Calculations with HSE06+BSE in VASP are used to find at which biaxial strain in the (001) plane the exciton binding energy of ZrGeO4 (I4_1/a) comes to 0.467 eV, within 0.006 eV. The geometries used here come from a prior HSE06 relaxation. Runs are possible only at -1.5, -0.75, 0 and +0.75 %.

First run: -0.75 %, giving 0.534 eV. Too high. A second run at 0 % is needed to see the trend. It gives 0.495 eV. A straight line through the last two runs reaches the target at about +0.54 %. The nearest available setting is +0.75 %. It gives 0.465 eV. This value is within the tolerance of the target. The search took three runs in total.